Among 14 films with (100) faces, we looked for a minimum direct gap of 1.0 eV, within 0.1 eV. The minimum direct gap was computed with PBEsol in the unnamed plane-wave code for one candidate at a time. Earlier calculations provide the mean nearest-neighbour distance for all candidates. The table lists them.

| candidate | crystal structure | film | mean nearest-neighbour distance (Å) |
|---|---|---|---|
| Mg2InCuS4(100) | I-42m | 14.0 Å | 2.36 |
| Pb7Se2S5(100) | C2/m | 8.2 Å | 2.73 |
| ThHfSi2O8(100) | I-4m2 | 3.4 Å | 1.72 |
| InAgS2(100) | Pna2_1 | 10.5 Å | 2.43 |
| GeSn4Te5(100) | I4 | 14.7 Å | 2.92 |
| YTaO4(100) | P2_1 | 5.1 Å | 1.97 |
| HfO2(100) | – | 7 Å, O at the surface | 2.00 |
| ZrO2(100) | P2_1/c | 5.1 Å | 2.00 |
| In5As4P(100) | I-4 | 4.8 Å | 2.60 |
| GaCuO2(100) | Pna2_1 | 10.7 Å | 1.86 |
| Ba2MgAs2(100) | Cmc2_1 | 4.5 Å | 2.78 |
| AlIn2SbP2(100) | Imm2 | 4.2 Å | 2.45 |
| Sr2SeO3(100) | – | 10 Å, Se at the surface | 1.95 |
| Pb3O4(100) | Pbam | 17.0 Å | 2.23 |

The choice of candidates followed a trend from earlier results for films with (100) faces. In these, the minimum direct gap mostly falls as the mean nearest-neighbour distance rises.

1. The first calculation, for Sr2SeO3(100), gives 1.4 eV.
2. The value is too high. The next candidate, HfO2(100), has a larger mean nearest-neighbour distance of 2.00 Å and gives 3.8 eV.
3. The result for HfO2(100) runs against the expected trend. So the mean nearest-neighbour distance does not fully determine the outcome. To lower the result, we chose Ba2MgAs2(100), whose mean nearest-neighbour distance is larger (2.78 Å). This gives 1.1 eV.

This crystal meets the target of 1.0 eV, and the search ends.